Candidates from crystals of space group P3m1 that contain nitrogen for a required Young's modulus

Using PET-MAD-S 1.6+D3(BJ) in UPET, calculate the Young's modulus of 11 crystals of space group P3m1 that contain nitrogen one by one until one comes to 106 GPa within 4 GPa.

The candidates and their formation energies, known from earlier runs:

```
candidate,formation energy (eV/atom)
MgGeN2,-0.598
AlGa2N3,-1.043
Al2BP2N,-0.596
GaInAsN,-0.168
YScAlN3,-1.820
YAlGaN3,-1.122
AlBPN,-0.881
ScGaInN3,-0.832
AlGaInN3,-0.760
GaBPN,-0.551
GaAlN2,-1.204
```

In earlier results for crystals of space group P3m1 that contain nitrogen, a lower Young's modulus was mostly found together with a higher formation energy. This steers the choice.

Started with YAlGaN3. Its Young's modulus comes out at 253 GPa. Result above target. Next candidate GaInAsN, whose formation energy of -0.168 eV/atom is higher. It gives 105 GPa. This is the crystal sought (target 106 GPa). Search stopped after two runs.